The question for AuCl (I4_1/amd) is at which biaxial strain in the (001) plane its volume per atom reaches 26.5 Å³, within 0.1 Å³. We answer it with r2SCAN calculations in GPAW 26.7.0. Keep in mind that the calculations can only be done at -1.5, 0, +1.5 and +3 %.

First up is 0 %, giving 25.8 Å³. So far the result is too low. We know that stretching a crystal usually gives it more volume, so that points to +1.5 % as the next setting. It gives 26.2 Å³.

The straight line through the two most recent runs hits the target around +2.6 %. At +3 %, the nearest available setting, we get 26.7 Å³. No setting hits the target. The target of 26.5 Å³ falls between the results for +1.5 % and +3 %, but neither lands within the tolerance. The closest is +3 %, at 26.7 Å³. A straight line between the two puts the target at roughly +2.4 %.

All of the runs mentioned so far are summarised below, in the sequence in which they were made.

| strain (%) | volume per atom (Å³) |
|---|---|
| 0 | 25.8 |
| 1.5 | 26.2 |
| 3 | 26.7 |